Matching a wanted effective electron mass within crystals that contain scandium

We search 11 crystals that contain scandium for an effective electron mass of 0.54 mₑ, within 0.02 mₑ, calculating one candidate after another with r2SCAN in VASP. Earlier calculations give the band gap of each candidate. The table below lists them.

```
candidate   structure  band gap (eV)
Sc3AlGaN5        I4mm          0.743
ScGaCu2O4        Imm2          1.722
ScAl2InN4       I-4m2          2.389
Y3Sc2BN6         P3m1          0.536
Y2ScInO6           R3          4.488
ScAlIn2N4         R3m          2.055
Sc2BN3         P6_3mc          2.389
LaScTaNbO8         P2          4.022
ScAl2GaSe6         R3          1.127
La2ScInO6       Fm-3m          2.978
ScIn5N6          P31m          0.992
```

In earlier results for crystals that contain scandium, the effective electron mass was mostly larger where the band gap was larger. This tells us which candidate to try next.

1. For LaScTaNbO8, the first candidate, the effective electron mass is 2.11 mₑ.
2. Too high, which points to a smaller band gap. Y3Sc2BN6, at 0.536 eV, gives 0.28 mₑ.
3. The linear estimate from the last two results is a band gap of about 1.031 eV. Of those left, ScIn5N6 is nearest at 0.992 eV: 0.15 mₑ.
4. ScIn5N6 broke the pattern and moved away from the target. Band gap is only a guide, and we continue the search. Since that is too low, we choose ScAlIn2N4, with a larger band gap of 2.055 eV, and obtain 0.43 mₑ.
5. Since that is too low, we choose ScAl2InN4, with a larger band gap of 2.389 eV, and obtain 0.53 mₑ.

The search stops with this crystal, since it is the one we were looking for.